## Tuning the volume per atom of SnAs (rock salt) by varying the pressure

Using WC in GPAW 26.7.0, we searched for the pressure at which SnAs (rock salt) has a volume per atom of 22.897 Å³, within 0.060 Å³. Only 0, 1.5, 3 and 4.5 GPa are available as settings for the runs.

The first run, at 0 GPa, gives 23.358 Å³. The current result is too high. Because pressure lowers the volume per atom, the search moved to 3 GPa, which gave 22.503 Å³. The linear estimate is 1.6 GPa. The nearest setting we can use is 1.5 GPa. It gives 22.908 Å³. The target was 22.897 Å³, and this result is within the tolerance. The search ended after three runs.